The question now is which of 13 crystals that contain tin has a volume per atom of 16.00 Å³, to within 0.60 Å³. I calculate the volume per atom with SevenNet-0 in SevenNet 0.13.0, one candidate at a time.

The following table gives the mean atomic mass of the candidates, which is known beforehand.

| candidate | structure | mean atomic mass (u) |
|---|---|---|
| CaCuAuSn2 | P2/c | 108 |
| MgAuSn | P6_3mc | 113 |
| Zn2SiSnAs4 | Ama2 | 72 |
| Sn2Pb3Se3S2 | R-3m | 116 |
| LaCuSn | P6_3/mmc | 107 |
| ZrSnO4 | Pmn2_1 | 46 |
| SnO2 | Fddd | 50 |
| TaSn2SbO6 | I4/m | 64 |
| TiNbSn2O6 | P4/mmm | 47 |
| Ge3SnTe4 | Cmmm | 106 |
| ZrSn3TeS7 | R3m | 67 |
| Cs3SnPb2I9 | P-3m1 | 138 |
| MgZnSnO4 | Imma | 39 |

Earlier results tell me that, for crystals that contain tin, the volume per atom mostly follows the mean atomic mass. This guides which candidate I try next. For Cs3SnPb2I9, the first candidate, I find 51.47 Å³. The result is too high. The next candidate should have a lower mean atomic mass, so I take MgZnSnO4, with 39 u, and obtain 12.18 Å³. A linear estimate from the last two runs gives a mean atomic mass of about 49 u. The closest candidate still available is SnO2, at 50 u, and it comes out at 23.48 Å³. Drawing a straight line through the two latest points, I expect the target at a mean atomic mass of about 43 u. I take ZrSnO4, at 46 u, the nearest one left, and obtain 12.98 Å³. That is too low, so I turn to a crystal with a higher mean atomic mass: TiNbSn2O6, at 47 u. It gives 13.11 Å³. After five runs, I have to stop the search here. From the results so far and the rule that guided it, the crystal I want should have a mean atomic mass between 47 u and 50 u, but none of the candidates I have not yet tried falls in that range. The closest I came was TiNbSn2O6, with 13.11 Å³.